**Strain along [110] under uniaxial stress as a means of fixing the volume per atom of Zn4SiGeO8 (I-4)**

For Zn4SiGeO8 (I-4), the strain along [110] under uniaxial stress is sought that gives a volume per atom of 12.198 Å³, with a tolerance of 0.006 Å³. All runs use PBE in the unnamed plane-wave code. Calculations can be carried out at the following settings only: -1, 0, +1 and +2 %.

At +2 % the first result is 12.235 Å³.

The current result is too high. It is known that stretching a crystal usually gives it more volume, so the search moves to +1 %, where the value is 12.200 Å³. The result agrees with the target of 12.198 Å³ to within the tolerance, so the search is complete after two runs.